Using UPET with PET-MAD-S 1.6+D3(BJ), we search for the strain along [1-100] under uniaxial stress at which Al2Ga5As5P2 (R3m) reaches a volume per atom of 21.93 Å³, within 0.03 Å³. Calculations are available only at the following settings: -1.5, 0, +1.5 and +3 %.

We start at 0 % and obtain 21.75 Å³. The value so far is too low. Since stretching a crystal usually gives it more volume, the next setting should lie on the side this indicates, so we try +1.5 %. It gives 21.92 Å³. This is within the tolerance of the target, so the search ends here.